The question was which of 16 crystals of space group P-42m had an elastic constant C12 of 57.5 GPa, within 4.0 GPa. The elastic constant C12 was calculated with PET-OMAD-S in UPET 0.3.1, one candidate at a time.

Previous calculations supplied the mean nearest-neighbour distance of all candidates, which are set out in the following table.

```
candidate   mean nearest-neighbour distance (Å)
Si14GeSn                                 2.3737
Ga4AsPN2                                 2.1147
Al2GaSbN4                                1.9794
AlGaIn2Sb4                               2.7067
In4AsPN2                                 2.3093
Y6AlInN8                                 2.1515
Al4Bi2SbAs                               2.5893
Cd4TeSe2S                                2.6027
AlGaIn2As4                               2.5135
Sc6AlInN8                                2.0435
Al6GaBSb8                                2.5484
Si14GePb                                 2.3785
Si14GeC                                  2.2223
Al6GaBP8                                 2.2514
ScAl2GaN4                                1.9377
Al2HgTe4                                 2.6723
```

The selection was guided by earlier results for crystals of space group P-42m, in which the elastic constant C12 was mostly lower where the mean nearest-neighbour distance was larger. The search began with Al6GaBSb8, which gave 40.8 GPa. Since the result was too low, the search moved to Si14GePb, a crystal with a smaller mean nearest-neighbour distance of 2.3785 Å. Its value was 60.2 GPa. This result met the target of 57.5 GPa within the tolerance, so the crystal sought had been identified after two runs.